Among 12 crystals of space group C2/m, which one reaches a Debye temperature of 339.63 K, within 10.00 K? We calculate the Debye temperature with PET-OMat-S in UPET, candidate by candidate.

Previous calculations already give one property for each candidate. That property is the volume per atom. The table shows it.

```
candidate    volume per atom (Å³)
Fe2Ni4Pt3                  12.781
HfV3O8                     10.899
Zr5TiN6                    11.773
TaNb4C5                    11.392
MnFe2Ni3                   11.426
Ti2AlN3                     9.311
ZrNb4N5                    11.310
Fe3CoPt4                   13.866
TaPt5                      15.807
Y2Al4GaInN8                10.763
V3Cr2N5                     8.763
Mg6TeSe5                   21.879
```

The trend holds within crystals of space group C2/m. Earlier results link a larger volume per atom to a lower Debye temperature in most cases. So the volume per atom guides the choice.

1. First candidate: V3Cr2N5, with a Debye temperature of 689.65 K.
2. The result is too high. TaPt5 has a larger volume per atom, namely 15.807 Å³. It comes out at 286.15 K.
3. Drawing a straight line through the last two results gives about 14.873 Å³ for the volume per atom. Of those left, Fe3CoPt4 (13.866 Å³) is nearest: 337.10 K.

The target was 339.63 K. This crystal meets it, so the search stops here.